Our goal is a formation energy of -0.463 eV/atom, within 0.040 eV/atom, among 12 crystals that contain aluminium. We compute the formation energy of one candidate after another with PBEsol in Quantum ESPRESSO 7.5.

The table lists the mean atomic mass of each candidate, which we already know.

```
candidate    structure  mean atomic mass (u)
AlSbN2              Cm                 44.19
AlSb6As3P4         R3m                 79.01
Al2GaInN4           Pm                 36.82
Al2CoCu2           R3m                 48.00
Al2Ga2Sb3P        Amm2                 73.71
Li2AlCoO4         C2/m                 20.47
AlGa2InAsP3       Ima2                 56.14
Y2Al3Ga3N8          Pm                 36.25
AlPtRu            Cmcm                107.71
Al2In3As4N         R3m                 71.21
AlGaIn2Sb4          Pm                101.67
YAlAsN            P3m1                 51.20
```

Earlier results on crystals that contain aluminium point to a trend: where the mean atomic mass is higher, the formation energy is mostly higher. This trend guides the choice.

1. We begin the search with Al2Ga2Sb3P and obtain -0.154 eV/atom.
2. Too high. A lower mean atomic mass should help, so we try AlGa2InAsP3 (56.14 u) and get -0.355 eV/atom.
3. A straight line through the last two results puts the target at a mean atomic mass of about 46.70 u. Of the candidates left, Al2CoCu2 comes nearest (48.00 u), and it gives -0.041 eV/atom.
4. The result for Al2CoCu2 moves away from the target, against the rule of thumb, so the mean atomic mass does not decide everything. We need a lower value, so we choose Y2Al3Ga3N8, with a lower mean atomic mass of 36.25 u. Its result is -1.062 eV/atom.
5. The last two results, on a straight line, place the target at a mean atomic mass near 43.14 u. AlSbN2 lies closest with 44.19 u and gives -0.454 eV/atom.

This crystal meets the requirement, and we end the search.